Target: a density of 2.878 g/cm³ ± 0.004 g/cm³ for K2AlAgCl6 (Fm-3m), by adjusting the biaxial strain in the (001) plane. Calculations: PET-MAD-S 1.6+D3(BJ), UPET. Runs are restricted to -0.8, 0, +0.8 and +1.6 %, and no other settings can be requested.

The search begins at 0 %, with a result of 2.850 g/cm³.

Stretching a crystal usually lowers its density. With the value so far too low, the search continues at -0.8 %, which yields 2.880 g/cm³.

With this result inside the tolerance, the search is complete.